The question addressed is at which share of In replaced by Al the formation energy of GaIn5Te3Se3 (single layer) reaches -0.369 eV/atom, within 0.005 eV/atom. This is answered by PBEsol calculations in GPAW. The choice of setting is confined to 0, 20, 60, 80 and 100 %, as runs cannot be performed anywhere else.

A first run was made at 20 %, giving -0.388 eV/atom. This value is too low, and from a single run the direction of the correction cannot be told, so a second run was made at 60 %. It gave -0.436 eV/atom. A linear estimate from the last two runs places the target near 4 %. The closest available setting is 0 %, where -0.370 eV/atom was obtained. This agrees with the target of -0.369 eV/atom within the tolerance. The search is therefore completed, after three runs.